We want to find the strain along [001] under uniaxial stress at which the density of FeMo2 (Fmmm) reaches 9.398 g/cm³, within 0.010 g/cm³. To answer this, we run calculations with EAM in LAMMPS. We can only run the calculations at 0, +1, +2 and +3 %.

We begin with a run at 0 %, which gives 9.521 g/cm³. The current value is too high, and stretching a crystal usually lowers its density. The next setting is therefore +2 %. It returns 9.428 g/cm³. A linear estimate from the last two points puts the target at about +2.6 %. The closest setting available is +3 %, and it yields 9.379 g/cm³. Settings +2 % and +3 % sit next to each other, and their results enclose 9.398 g/cm³. Neither one is close enough, so the search ends without a match. The nearest result comes from +3 % (9.379 g/cm³). Interpolating linearly between them gives about +2.6 %.

Here are all the runs described above, listed from first to last:

| strain (%) | density (g/cm³) |
|---|---|
| 0 | 9.521 |
| 2 | 9.428 |
| 3 | 9.379 |